Using PBE in VASP, we searched for the pressure at which Ga2In3BN6 (P3m1) has a mean nearest-neighbour distance of 1.920 Å, within 0.001 Å. Only 0, 2.5, 5 and 7.5 GPa are available as settings for the runs.

At 0 GPa, the result is 1.929 Å.

It is known that pressure usually brings the atoms closer together. The result so far was too high, so the next setting was 2.5 GPa. This gave 1.920 Å. This lies within the tolerance, which ends the search after two runs.